Our goal is a longitudinal speed of sound of 5.64 km/s, within 0.10 km/s, among 14 crystals of space group P2/m. We compute the longitudinal speed of sound of one candidate after another with PET-OMat-S in UPET 0.3.1. Earlier calculations give the mean nearest-neighbour distance of each candidate:

| candidate | mean nearest-neighbour distance (Å) |
|---|---|
| FeRuSb4 | 2.58 |
| CoNi2AuSn4 | 2.58 |
| Zn2PbN2 | 2.12 |
| Hf3NbO8 | 2.08 |
| Zr2Hf3TiN6 | 2.24 |
| Fe2CoNi | 2.43 |
| Co5Cu | 2.46 |
| TaFeS2O2 | 2.17 |
| CoAu3Sn4 | 2.68 |
| ZrHf5N6 | 2.25 |
| Co2CuAg3 | 2.60 |
| Sn4Te2SeS | 3.03 |
| Ti2CoRuSi8 | 2.43 |
| CdAuPdPt | 2.86 |

The choice follows a trend seen in earlier results for crystals of space group P2/m. Those with a larger mean nearest-neighbour distance mostly have a lower longitudinal speed of sound.

1. We begin the search with Co2CuAg3 and obtain 3.96 km/s.
2. The result falls short, so we pick Zr2Hf3TiN6, whose mean nearest-neighbour distance is smaller at 2.24 Å. We obtain 6.44 km/s.
3. Since the value lies above the target, we move to a larger mean nearest-neighbour distance and take Fe2CoNi, at 2.43 Å. It yields 5.63 km/s.

With 5.63 km/s, Fe2CoNi lies within the tolerance, and we stop.